Question: which of 11 crystals of four elements has a band gap of 2.295 eV, within 0.100 eV? The band gap is calculated with SCAN0 in VASP 6.6.1, one candidate at a time. Before these calculations, all structures had been relaxed with HSE06. The table lists the mean atomic mass of all candidates, known beforehand.

\begin{tabular}{lrr}
\hline
candidate & structure & mean atomic mass (u) \\
\hline
Al2CuAgTe4 & P1 & 92 \\
LaLuAl2O6 & P4/mmm & 46 \\
AlGaAg2S4 & I-4 & 55 \\
Cd2SiSnP4 & I-4 & 62 \\
Mg2AlAgS4 & I-42m & 39 \\
CdCu2GeS4 & I-4 & 55 \\
SrGe2PbO6 & Fm-3m & 54 \\
AlGaTeS2 & Pmm2 & 58 \\
Mg2AlAgS4 & I-4 & 39 \\
GaCd2AuS4 & I-42m & 77 \\
SiSnPb2P4 & I-4 & 86 \\
\hline
\end{tabular}

For crystals of four elements, earlier results indicate that the band gap is mostly smaller where the mean atomic mass is higher. The search uses this to decide which candidate to try.

The first candidate is AlGaTeS2. Its band gap is 4.088 eV.

The result is above the target. SiSnPb2P4 has a higher mean atomic mass (86 u) and is tried next. It gives 1.078 eV.

The last two results, joined by a straight line, point to a mean atomic mass of about 75 u. GaCd2AuS4, at 77 u, is the closest left. It gives 2.228 eV.

This is the crystal searched for. The search ends.